The band gap of InS (single layer) should reach 2.21 eV, within 0.01 eV. The strain along the line at right angles to a shortest lattice vector under uniaxial stress needed for this is found from TPSS calculations in VASP 6.6.1. The crystal structures were relaxed with PBEsol beforehand. Calculations are available only at the following settings: -1.5, -0.75, 0, +0.75 and +1.5 %.

A first run is made at −1.5 %. It gives 2.25 eV.

A value that is too high at an extreme setting leaves one direction open. The search moves to −0.75 %, which gives 2.22 eV. The target of 2.21 eV is thus met within the tolerance, and the search stops here.